The aim here is a minimum direct gap of 1.575 eV for GaInS3 (R32), to within 0.008 eV, by adjusting the biaxial strain in the (0001) plane. Each trial is a calculation with HSE06@PBE in GPAW 26.7.0. The atomic positions and cell shapes come from an earlier relaxation with PBEsol, a different method from the one used for the values themselves. It helps to keep in mind that the calculations cover just -0.8, 0, +0.8 and +1.6 %, and nothing beyond these settings.

A first calculation at 0 % yields 1.552 eV.

The value is below the target, but from one run we cannot yet tell which way the setting should change. A second run at +0.8 % gives 1.493 eV.

That step moved the result away from the target. Turning around, we try -0.8 % and get 1.592 eV.

Here the search comes up empty. The results for -0.8 % and 0 % lie on either side of 1.575 eV, and there is no setting between them to try. Neither is within the tolerance, though -0.8 % is the closer one, with 1.592 eV. Joining the two results with a straight line gives an estimate of about -0.46 %.